For Cd3TeO6 (P2_1/c), I want to know at which biaxial strain in the (010) plane the band gap equals 0.636 eV to within 0.006 eV. I run VASP with PBEsol at a series of settings to find out. For this question I am limited to the settings -3, -1.5, 0, +1.5 and +3 %, and I cannot place runs between them.

My first calculation was at 0 %. The result is 0.598 eV. The result lies below the target. To find out which way to go, I added a run at −1.5 %, with a result of 0.623 eV. I kept going in the same direction, to −3 %, since the last step was not large enough. This gave 0.638 eV. With that, the target of 0.636 eV is met within the tolerance, after three runs in total. Interpolated between my runs, a value of exactly 0.636 eV corresponds to roughly −2.80 %.